CaZnCl4 (single layer): biaxial strain in its plane needed for a chosen electron affinity

Target: an electron affinity of 3.93 eV for CaZnCl4 (single layer), within 0.01 eV, to be reached by adjusting the biaxial strain in its plane. Runs use PBE in VASP. Runs are possible only at 0, +0.75, +1.5 and +3 %.

At 0 % the result is 3.85 eV.

Result too low at the extreme setting used first. Only one side is left to try, starting with +1.5 %: 3.93 eV.

Target reached within the tolerance after two runs, so no further runs are needed.